### Finding the share of Sb replaced by As that gives BiSb (R3m) the wanted lattice parameter a

Which share of Sb replaced by As gives BiSb (R3m) a lattice parameter a of 4.31 Å, within 0.01 Å? Calculations with PET-OMAD-S in UPET settle this. We can run the calculations only at 0, 25, 50, 75 and 100 %.

We start at 75 % and get 4.25 Å.
This is too low, and one run does not show which way to go, so we try 50 % next. It gives 4.31 Å.
That is within the tolerance, so no further runs are needed.